The search covers 14 crystals that contain hafnium and seeks a bulk modulus of 161.5 GPa, within 5.0 GPa, using SevenNet-0+D3(BJ) in SevenNet 0.13.0 for one candidate after another.

The following table gives the formation energy of each candidate from earlier calculations.

```
candidate,structure,formation energy (eV/atom)
KLaHf2O6,Pmm2,-3.4163
HfTiBrN2Cl,Pm,-1.7730
ZrHfSn2S8,Pm,-1.1024
Ca2HfSnO6,C2/m,-2.9593
ThCa2HfBr12,Pmm2,-1.9449
Hf3Se2S4,P-3m1,-1.5870
HfPtSnSe6,P3m1,-0.7156
Zr2HfSiO8,C2/m,-3.1838
MgHf2O5,Cmcm,-3.4011
Ba3Zr2HfO9,P4/mmm,-3.4071
MgHf2ZnO6,R3,-2.9886
HfTiPb2O6,Amm2,-2.5300
ZrHf4S10,C2/m,-1.6756
Zr3HfS8,I-42m,-1.5483
```

In earlier results for crystals that contain hafnium, the bulk modulus is mostly lower when the formation energy is higher. The candidates are chosen with this in mind.

Starting with Ca2HfSnO6, the search obtains 155.8 GPa. Too low. A candidate with a lower formation energy follows, namely MgHf2ZnO6 at -2.9886 eV/atom, and yields 158.2 GPa. This matches the target of 161.5 GPa, and the search ends after two runs.